## Which of the crystals that contain thorium has the wanted formation energy

Which of 11 crystals that contain thorium has a formation energy of -1.74 eV/atom, within 0.06 eV/atom? The formation energy is calculated with r2SCAN in the unnamed plane-wave code, one candidate at a time.

Earlier calculations give the mean nearest-neighbour distance of each candidate:

| candidate | structure | mean nearest-neighbour distance (Å) |
|---|---|---|
| ThPb | I4_1/amd | 3.311 |
| ThPb | P4/mmm | 3.434 |
| ThPbI2Br4 | Cc | 2.931 |
| ThTi2O6 | C2/m | 1.937 |
| ThPbI6 | P-31c | 3.101 |
| ThBi | Imma | 3.327 |
| ThPt2B2C | I4/mmm | 1.956 |
| ThCd2 | P6/mmm | 3.078 |
| ThAu2Si2 | I4/mmm | 2.611 |
| ThPb | CsCl type | 3.406 |
| ThPb | R-3m | 3.465 |

Earlier results for crystals that contain thorium show that those with a larger mean nearest-neighbour distance mostly have a higher formation energy. This guides the choice of candidate.

1. The first candidate is ThPb (CsCl type), with a formation energy of -0.29 eV/atom.
2. Since the value is too high, ThAu2Si2 is tried next for its smaller mean nearest-neighbour distance of 2.611 Å. It gives -0.58 eV/atom.
3. Above the target. ThPt2B2C has a smaller mean nearest-neighbour distance, 1.956 Å, and gives -0.73 eV/atom.
4. That is too high, so the next candidate has a smaller mean nearest-neighbour distance: ThTi2O6, at 1.937 Å. It gives -3.62 eV/atom.

The search for -1.74 eV/atom ends without a match. Results so far and the search rule point to a mean nearest-neighbour distance between 1.937 Å and 1.956 Å. None of the remaining candidates lies there. Of all four runs, the one for ThPt2B2C came closest, at -0.73 eV/atom.